This study searches 10 crystals of three elements for a minimum direct gap of 0.5 eV within 0.1 eV. Each candidate is evaluated in turn with PBE as implemented in Elk. The geometries used here were obtained from earlier relaxations with LDA.

The mean atomic mass, already known for every candidate, is listed below.

\begin{tabular}{lrr}
\hline
candidate & structure & mean atomic mass (u) \\
\hline
CuSbI4 & P2/m & 115.48 \\
TiSnO4 & Cmmm & 38.43 \\
CuSbBr4 & P2/m & 84.15 \\
CuSbCl4 & P2/m & 54.52 \\
Al4AsP3 & Amm2 & 34.47 \\
Al6As5P & P3m1 & 47.29 \\
GaAlP2 & P3m1 & 39.66 \\
TaAlO4 & P-4m2 & 45.32 \\
Al3As2P & I-4m2 & 43.63 \\
Al6SbAs5 & P3m1 & 54.86 \\
\hline
\end{tabular}

In the case of crystals of three elements, earlier work shows that a higher mean atomic mass is largely associated with a smaller minimum direct gap, and the search is steered accordingly. The first candidate, Al6SbAs5, gives a minimum direct gap of 0.9 eV. The result is above the target, so CuSbBr4, with a higher mean atomic mass of 84.15 u, is calculated next and gives 0.9 eV. Since the result lies above the target, the next candidate should have a higher mean atomic mass. The choice is CuSbI4 (115.48 u), giving 0.5 eV. This crystal therefore meets the criterion of 0.5 eV, and the search concludes after three runs.